Which of 15 crystals of space group P4/mmm has a density of 6.95 g/cm³ within 0.20 g/cm³? To answer this, candidates were calculated one after another using MACE-MPA-0 as implemented in MACE. The following table gives the known mean atomic mass for every candidate.

```
candidate  mean atomic mass (u)
SnPbTe2                   145.3
K2BrCl                     48.4
KMg4As2P                   39.6
Mg4SiGe                    33.0
KLaMg2O4                   36.3
TiIn                       81.3
EuBi2BrO4                  89.2
Ca6SiSnO2                  41.9
La2Al8Ni                   50.2
SrCdO2                     58.0
Cs2AuAsI6                 129.9
LiLaSn2O6                  47.9
Ti2CuRh                    65.5
CoAg                       83.4
LaLuGa2O6                  54.9
```

Previous results for crystals of space group P4/mmm show a general tendency for the density to be higher when the mean atomic mass is higher, and candidates were chosen with this in mind. The first calculation, for Mg4SiGe, yields a density of 2.54 g/cm³. The value lies below the target. The next candidate, EuBi2BrO4, has a higher mean atomic mass of 89.2 u and yields 8.04 g/cm³. Joining the last two points by a straight line suggests a mean atomic mass of roughly 78.1 u. We therefore calculated TiIn (81.3 u), the closest of those left, obtaining 7.08 g/cm³. The search thus ends with this crystal, whose value agrees with the target of 6.95 g/cm³ within the tolerance.